The aim is to find, among 13 crystals that contain lead, a crystal with an elastic constant C11 of 309 GPa, to within 9 GPa. Each candidate is calculated in turn with MACE-MPA-0 in MACE.

The table below lists the formation energy of every candidate, taken from earlier calculations.

| candidate | structure | formation energy (eV/atom) |
|---|---|---|
| CoAuPb4 | I422 | 0.150 |
| SnPbSeS | R3m | −0.485 |
| La2SnPbO6 | R-3 | −2.527 |
| TiPbN2 | R-3m | −0.409 |
| InSiPb | P6_3/mmc | 0.365 |
| CaPbO2 | P-6m2 | −1.974 |
| BaPbSO2 | P4/mmm | −1.396 |
| Ta3Nb3Pb2 | R32 | 0.161 |
| LiAu2Sn2Pb | R3m | −0.259 |
| SrSn2PbO6 | P4/mmm | −1.924 |
| Ba2Hf3PbO9 | P4/mmm | −3.252 |
| PtSnPbC | P3m1 | 0.491 |
| CaPt3PbO8 | R3m | −1.195 |

Guide for the choice: in earlier results for crystals that contain lead, crystals with a higher formation energy have mostly had a lower elastic constant C11.

My first run is for InSiPb. The elastic constant C11 is 49 GPa. Since the value falls short, I move to a lower formation energy and choose Ba2Hf3PbO9 (−3.252 eV/atom). The result is 307 GPa. The result is close enough to 309 GPa. I take this crystal as the answer.